### A target minimum optical phonon frequency among crystals that contain oxygen

The aim is to find, among 9 crystals that contain oxygen, one with a minimum optical phonon frequency of 41.6 cm⁻¹ to within 3.0 cm⁻¹. Each candidate was calculated in turn with PBE+D3 in VASP 6.6.1.

For all candidates the mean atomic mass is already available:

```
candidate,mean atomic mass (u)
ZnCdO2 (P3m1),52.45
KNa2AgO2 (I4mm),37.49
CuAgO (Cmme),62.47
Mg3ZnO4 (Cmmm),25.29
GaInCu2O4 (P-3m1),46.95
Na2InAgO2 (I4mm),50.11
HgSnCO (R3m),86.83
BaSnO3 (cubic perovskite),60.81
Na2TlAgO2 (I4mm),65.04
```

Going by earlier results for crystals that contain oxygen, candidates with a higher mean atomic mass should mostly have a lower minimum optical phonon frequency, so the choice is made on that basis. For Na2InAgO2, the first candidate, the minimum optical phonon frequency is 30.6 cm⁻¹. Since the value falls short, we chose KNa2AgO2, with a lower mean atomic mass of 37.49 u, and obtained 92.2 cm⁻¹. From the last two runs, a linear estimate points to a mean atomic mass of about 47.86 u. GaInCu2O4, with 46.95 u, is closest among the rest and yields 43.2 cm⁻¹. This crystal matches the target of 41.6 cm⁻¹, and the search stops.